The goal is to find the biaxial strain in the (001) plane that gives Sc3AlIn3N7 (Cm) a mean nearest-neighbour distance of 2.227 Å, within 0.001 Å. Calculations with r2SCAN in VASP 6.6.1 are used for this. We were limited to runs at 0, +1, +2 and +3 %.

The first calculation is at +2 %. The result is 2.224 Å. So far the result is too low. Since stretching a crystal usually moves its atoms apart, the next setting should be +3 %. The run with +3 % gives 2.227 Å. This is within the tolerance. The search is complete.